Task: find the pressure at which the density of ZrN (rock salt) reaches 7.274 g/cm³, within 0.010 g/cm³. Each trial is a PBE calculation in SIESTA 5.4.2. The settings that can be run are 0, 2, 4, 6 and 8 GPa, and nothing in between.

The first run, at 8 GPa, gives 7.375 g/cm³.

So far the result is too high, and it is known that pressure raises the density. The search therefore continues with 4 GPa and obtains 7.268 g/cm³.

With this, the result is within the tolerance and we stop after two runs.

Between the runs, an interpolation puts the exact value of 7.274 g/cm³ at about 4.22 GPa.